At which share of Sn replaced by Pb does the density of Si3Ge8Sn3 (Cm) reach 5.9 g/cm³, give or take 0.1 g/cm³? Calculations with PET-OMat-S in UPET can answer that. Results can be obtained for 0, 33.3, 66.7 and 100 % and nothing in between.

To begin with, a run at 0 % gives 4.8 g/cm³.

The opening run sat at one end of the range of settings, and its value was too low. With only one direction left to explore, we move to 33.3 %, which produces 5.1 g/cm³.

That step went the right way but not far enough, so the next run is at 100 %, further on. It gives 5.8 g/cm³.

That is within the tolerance, so the search ends here after three runs.